The search covers 11 sheets that contain chlorine, looking for an ionisation energy of 8.20 eV within 0.10 eV. I calculated the ionisation energy for one candidate at a time, with LDA in VASP. Before these calculations, the structures were relaxed with PBE+D3(BJ), which is a different method from the one used for the values here.

We already have the band gap of each candidate from previous calculations. They are:

| candidate | form | band gap (eV) |
|---|---|---|
| AlAgCl4 | 2 layers | 2.8 |
| NaBiCl4 | single layer | 2.7 |
| In2NCl | 2 layers | 1.0 |
| BiClO | 2 layers | 2.5 |
| NbS2Cl2 | 2 layers | 1.4 |
| CdCl2 | 2 layers | 3.5 |
| LuYCl6 | 4 layers | 4.6 |
| CdBiClO2 | single layer | 3.1 |
| Bi2PICl2 | 2 layers | 1.0 |
| CuTe2Cl | single layer | 0.9 |
| NaNbCl6 | single layer | 2.2 |

A helpful pattern from earlier work on sheets that contain chlorine is that those with a larger band gap mostly have a higher ionisation energy. We can use that to decide which candidate to try.

For the first run I took CuTe2Cl, and the result is 5.28 eV.

This is less than the target, which points toward a larger band gap. LuYCl6, with 4.6 eV, gives 8.32 eV.

This is more than the target, which points toward a smaller band gap. CdCl2, with 3.5 eV, gives 8.15 eV.

That is close enough to 8.20 eV, so the search stops with this crystal.